## Adjusting the share of Si replaced by Ge to set the density of Pt2Si (P-62m)

In this section, the share of Si replaced by Ge was sought at which the density of Pt2Si (P-62m) reached 16.11 g/cm³ to within 0.03 g/cm³. The runs were made with r2SCAN in VASP. No settings other than 0, 33.3, 66.7 and 100 % could be used for the runs.

The first run, at 0 %, gave 15.86 g/cm³. The opening run sat at the limit of the available settings and fell short of the target. With every remaining setting lying on one side, 33.3 % followed and gave 16.13 g/cm³. This lay within the tolerance of the target, and the search ended there after two runs. Interpolated between the runs, the setting for exactly 16.11 g/cm³ came out at about 30.8 %.